**Finding a crystal with a chosen elastic constant C12 among crystals with the zinc-blende structure**

Among 12 crystals with the zinc-blende structure, one with an elastic constant C12 of 76.27 GPa, within 2.00 GPa, is to be found. Candidates are calculated one by one with rev-vdW-DF2 in CP2K 2026.2. For each candidate, the volume per atom is available from earlier calculations, as listed here.

| candidate | volume per atom (Å³) |
|---|---|
| ZnTe | 29.5 |
| InAs | 29.6 |
| SiGe | 22.0 |
| TaGe | 24.9 |
| SiSn | 28.1 |
| InSb | 36.6 |
| CdTe | 36.2 |
| AlSb | 30.2 |
| LiCl | 20.6 |
| GaN | 11.8 |
| CuCl | 19.6 |
| SnC | 16.7 |

Among crystals with the zinc-blende structure, a larger volume per atom mostly goes with a lower elastic constant C12, according to earlier results. This helps us choose the next candidate.

1. For the first candidate, InAs, we obtain an elastic constant C12 of 39.14 GPa.
2. Since the value is too low, we look for a smaller volume per atom. LiCl, at 20.6 Å³, gives 21.58 GPa.
3. For LiCl the result moved the wrong way. The volume per atom is a useful guide but not a complete one, so we continue. Since the value is too low, we look for a smaller volume per atom. GaN, at 11.8 Å³, gives 133.54 GPa.
4. Drawing a straight line through the last two points, we expect the target near a volume per atom of 16.3 Å³. The closest remaining candidate is SnC, at 16.7 Å³, which yields 77.16 GPa.

This crystal meets the requirement, and we stop here after four runs.